Question: at which strain along [100] under uniaxial stress does the transverse strain of Al2CuRu (Cmme) reach −0.23 %, within 0.05 %? Calculations with r2SCAN in VASP answer it. Runs are possible only at the following settings: -2.4, -1.2, +1.2 and +2.4 %.

The first run, at +2.4 %, gives −0.51 %.

+1.2 % is chosen next, because the value is too low and a crystal that is stretched in one direction usually shrinks across it. It gives −0.26 %.

This lies within the tolerance of the target, so no further run is needed. Total: two runs.